At which strain along [11-20] under uniaxial stress does the transverse strain of GaIn4Sb5 (R3m) reach 0.128 %, within 0.030 %? I answer this with PET-OMAD-S calculations in UPET. Keep in mind that the calculations cover just -1, -0.5, +0.5 and +1 %. Values in between were not computed.

The first calculation is at -1 %. It gives 0.264 %. With the value too high, I look at what we know: a crystal that is stretched in one direction usually shrinks across it. This points me to +0.5 %, and that run gives -0.139 %.

I fit a straight line to the last two runs and read off about -0.49 %. The run at -0.5 %, the nearest available setting, gives 0.128 %. This is within the tolerance of the target, so I stop here after three runs.